### Finding the biaxial strain in the (0001) plane that gives MnO (R-3m) a target volume per atom

Question: at which biaxial strain in the (0001) plane does the volume per atom of MnO (R-3m) come to 10.48 Å³, within 0.02 Å³? I answer it with r2SCAN calculations in VASP 6.6.1. I have no settings other than -3.6, -2.4, -1.2 and 0 % to work with.

I start at 0 %. It gives 10.76 Å³. The value so far is too high. Since stretching a crystal usually gives it more volume, I moved to −2.4 %, which gave 10.48 Å³. That is within the tolerance, so I stop here.